## Selecting from crystals that contain titanium by Young's modulus

To find a Young's modulus of 250.2 GPa within 5.0 GPa among 11 crystals that contain titanium, candidates are calculated one at a time with rigid-ion Morse in LAMMPS.

Values of volume per atom for all candidates, taken from earlier calculations, are as follows.

```json
[
  {"candidate": "Sr2TiGeO6 (Fm-3m)", "volume per atom (Å³)": 11.64},
  {"candidate": "TiSiGe2O8 (Pmmn)", "volume per atom (Å³)": 9.39},
  {"candidate": "Ba3Ti2SnO9 (Cmmm)", "volume per atom (Å³)": 13.22},
  {"candidate": "BaTiFe2O6 (R3)", "volume per atom (Å³)": 11.87},
  {"candidate": "SrTiFe2O6 (R3)", "volume per atom (Å³)": 11.39},
  {"candidate": "Ti3SnO8 (C222)", "volume per atom (Å³)": 11.86},
  {"candidate": "Ti2Sn3O10 (Cmmm)", "volume per atom (Å³)": 11.35},
  {"candidate": "SrCaTi2O6 (Fm-3m)", "volume per atom (Å³)": 11.74},
  {"candidate": "TiO2 (rutile)", "volume per atom (Å³)": 10.47},
  {"candidate": "BaSr2TiSn2O9 (P-3m1)", "volume per atom (Å³)": 13.19},
  {"candidate": "Ba2CaTi3O9 (Cmmm)", "volume per atom (Å³)": 12.35}
]
```

Previous results for crystals that contain titanium link a larger volume per atom mostly to a lower Young's modulus, and the choice is based on this.

For the first candidate, TiO2, the Young's modulus is 330.9 GPa.

Being too high, the result calls for a larger volume per atom. BaTiFe2O6, with 11.87 Å³, gives 174.0 GPa.

A linear estimate from the last two results places the target at a volume per atom of about 11.19 Å³. The closest remaining candidate is Ti2Sn3O10, at 11.35 Å³, which gives 310.6 GPa.

A straight line through the last two results puts the target at a volume per atom of about 11.58 Å³. Of those left, Sr2TiGeO6 (11.64 Å³) comes nearest and gives 260.1 GPa.

Linearly, the last two results point to a volume per atom of about 11.70 Å³. Among the remaining candidates, SrCaTi2O6 (11.74 Å³) is closest. It gives 252.7 GPa.

This result is within tolerance of the target, so this is the crystal sought.